Which share of Si replaced by Sn gives SiGe (zinc blende) a mean nearest-neighbour distance of 2.693 Å, within 0.010 Å? Calculations with PBE in GPAW settle this. Only 0, 25, 50, 75 and 100 % are available as settings for the runs.

Starting at 25 %, we obtain 2.476 Å.

This is too low, and one run does not show which way to go, so we try 75 % next. It gives 2.555 Å.

The last step goes the right way but not far enough, so we continue to 100 %. It gives 2.687 Å.

The result falls within the tolerance, and we stop after three runs.